This section finds, by PBEsol calculations in VASP, the biaxial strain in the (111) plane at which the mean nearest-neighbour distance of Ti3AlN (Pm-3m) comes within 0.0020 Å of 2.1824 Å. Calculations are available only at -3, -1.5, 0, +1.5 and +3 %.

Run 1: 0 %, result 2.2129 Å. The result is too high. The next setting, -3 %, was taken on the side indicated by the fact that stretching a crystal usually moves its atoms apart. It gave 2.1828 Å. This meets the target within the tolerance. No further runs were made.